Matching the volume per atom of Zr2HfNb2N5 (Immm) to a target value through the biaxial strain in the (001) plane

For Zr2HfNb2N5 (Immm), the biaxial strain in the (001) plane giving a volume per atom of 11.57 Å³ (within 0.02 Å³) is determined by a series of PBEsol runs in VASP 6.6.1. Calculations are available for 0, +1, +2 and +3 % only.

Starting at 0 %, a value of 11.17 Å³ is obtained. So far the value is too low. +1 % is tried next, since stretching a crystal usually gives it more volume. It gives 11.29 Å³.

A linear estimate from the last two runs places the target at about +3.3 %, so the nearest available setting, +3 %, is used. It gives 11.57 Å³. This is within the tolerance, and the search is ended.